### Search among crystals of space group I-4m2 for a target transverse speed of sound

Among 14 crystals of space group I-4m2, I searched for one whose transverse speed of sound equals 3.8 km/s to within 0.1 km/s, using SevenNet-0 calculations in SevenNet 0.13.0, one candidate at a time. The table below gives the known mean atomic mass for every candidate.

| candidate | mean atomic mass (u) |
|---|---|
| Zn3Te2Se | 88.4 |
| GaIn2As2P | 80.0 |
| Al2Ga3Sb2As3 | 73.1 |
| Si2Ge3Sn | 65.5 |
| HfMoCN | 75.1 |
| TiMoC | 51.9 |
| AlGa2PN2 | 37.6 |
| Ga2CuPSe2 | 65.3 |
| Zn4CuO5 | 40.5 |
| Ga5AsP4 | 54.7 |
| TiAl2Ir | 73.5 |
| Hg3Se2S | 132.0 |
| ZrHfSiGeO8 | 41.5 |
| TiAl2Ag | 52.4 |

Earlier results for crystals of space group I-4m2 show that those with a higher mean atomic mass mostly have a lower transverse speed of sound. I used this to guide the choice of the next candidate. Starting with HfMoCN, I obtain 2.9 km/s. Because this is too low, I picked TiMoC next, with a lower mean atomic mass (51.9 u). The calculation yields 3.8 km/s. This crystal is therefore the one I was looking for.